Our question concerns Ru (fcc): what share of Ru replaced by Fe brings its shear modulus to 162.66 GPa, give or take 1.00 GPa? To find out, we run PET-OMat-S calculations in UPET. Only 0, 25, 50, 75 and 100 % are available as settings for the runs, and any answer must be chosen from among them.

The first calculation, at 0 %, yields 165.10 GPa.

Since the first run already sat at an end of the range and came out too high, the search can only move the other way. 50 % gives 131.48 GPa.

With the target enclosed by the runs at 0 % and 50 %, a setting between the two, 25 %, is the natural next step. It yields 162.24 GPa.

Since the value now falls within the tolerance, no further runs are needed, and the search finishes after three runs.

Interpolated between the runs, the setting for exactly 162.66 GPa comes out at around 21.3 %.

For reference, all of these runs are collected in the following table in the order they were made.

```json
[
  {"share replaced (%)": 0, "shear modulus (GPa)": 165.10},
  {"share replaced (%)": 50, "shear modulus (GPa)": 131.48},
  {"share replaced (%)": 25, "shear modulus (GPa)": 162.24}
]
```